The task is to find, among 11 crystals of space group R3m, one with an effective electron mass of 0.502 mₑ, within 0.020 mₑ. Candidates are calculated one by one with LDA in the unnamed plane-wave code.

We start from earlier calculations of the minimum direct gap. The table gives it for every candidate.

```
candidate	minimum direct gap (eV)
ScInCdO4	1.33
AlInCdO4	1.20
BaSrHf2O6	3.65
Y3GaInN5	1.46
CsLiTaNbO6	2.52
AlInP2	1.43
RbLiTaNbO6	2.39
Sc3GaInN5	1.63
GaInSeS	0.67
WS2	1.97
BaSrZr2O6	3.33
```

Earlier work on crystals of space group R3m links minimum direct gap to effective electron mass. A larger minimum direct gap mostly comes with a larger effective electron mass. The choice of candidates follows this.

1. CsLiTaNbO6 is calculated first and gives 0.836 mₑ.
2. This is too high. The next candidate should have a smaller minimum direct gap. AlInCdO4, at 1.20 eV, gives 0.237 mₑ.
3. A straight line through the two latest results hits the target at a minimum direct gap of roughly 1.78 eV. The best match left is Sc3GaInN5 with 1.63 eV. Its value is 0.515 mₑ.

Its result meets the target of 0.502 mₑ. This crystal is the answer.